To find the biaxial strain in the (001) plane that brings the lattice thermal conductivity at 300 K of BP (zinc blende) to 455 W/(m K) within 10 W/(m K), a series of PBEsol calculations was run in GPAW 26.7.0. Calculations are, however, available only at -2.4, -1.2, 0, +1.2 and +2.4 %, so the answer must be drawn from these settings alone.

The calculation at +2.4 % returns 396 W/(m K). 0 % is taken next, because the first run, made at the outermost setting, returned a value that was too low and so left only one direction open. The value at 0 % is 516 W/(m K). On a linear estimate, the target should be met at approximately +1.2 %. The closest setting on offer is +1.2 %, and there the result is 453 W/(m K). This agrees with the target of 455 W/(m K) to within the tolerance, and the search ends after three runs.